Which of the crystals of space group P4/mmm that contain nitrogen has the wanted elastic constant C33?

Using UPET 0.3.1 with PET-OMAD-S, candidates from 8 crystals of space group P4/mmm that contain nitrogen are calculated one by one until the elastic constant C33 matches 603.70 GPa within 20.00 GPa. Known from earlier calculations, the formation energy of each candidate is given in the following table.

| candidate | formation energy (eV/atom) |
|---|---|
| Au4BN2Cl | 0.4954 |
| CaMg2PN | -0.8839 |
| TiTaCN | -1.2824 |
| TiMoN2 | -1.1028 |
| Ag4BN2Cl | 0.1917 |
| Cu4BN2Cl | 0.1027 |
| TiNbCN | -1.1841 |
| Li2PbSbN | -0.0124 |

To pick the next candidate, we use a trend seen in earlier results for crystals of space group P4/mmm that contain nitrogen: a higher formation energy mostly comes with a lower elastic constant C33.

Starting with Ag4BN2Cl, the result is 118.38 GPa.

Too low. A lower formation energy is needed, so TiTaCN (-1.2824 eV/atom) is next, giving 636.42 GPa.

Drawing a straight line through the last two results gives a formation energy of about -1.1893 eV/atom. The closest remaining candidate is TiNbCN, at -1.1841 eV/atom, which gives 599.36 GPa.

Since the result lies within the tolerance, the search is over and this crystal is the one sought.